For V (bcc), the pressure is varied until the melting point reaches 2254.61 K within 5.00 K. Each run is a PBEsol calculation in VASP 6.6.1. Melting was simulated with a machine-learned potential, and the result corrected to PBEsol. At present, the runs are limited to 0, 1.5, 3 and 6 GPa.

The first run, at 0 GPa, gives 2222.16 K.

With the first run at an extreme setting and a result below the target, there is no room to go further out. The search continues with 3 GPa and obtains 2252.40 K. This is within the tolerance, so the search ends here.